**Dependence of the volume per atom of Ni4SiGe3 (Pm) on biaxial strain in the (100) plane**

This section finds the biaxial strain in the (100) plane giving Ni4SiGe3 (Pm) a volume per atom of 12.668 Å³, within 0.020 Å³, using PET-OMAD-S calculations in UPET 0.3.1. No runs are provided outside the set -2.4, -1.6, -0.8 and 0 %.

At 0 %, the first calculation yields 12.780 Å³. Value so far: too high. Physically, stretching a crystal usually gives it more volume. The search therefore moves to -0.8 %, with the result 12.702 Å³. The previous step was too small. Going further, to -2.4 %, gives 12.541 Å³. The target lies between the results at -2.4 % and -0.8 %. The next run, at -1.6 %, gives 12.622 Å³. Between -1.6 % and -0.8 %, which are neighbours in the set of settings, the result crosses 12.668 Å³ without coming within the tolerance. Closest: -0.8 %, 12.702 Å³. Estimated position of 12.668 Å³ by linear interpolation: about -1.14 %.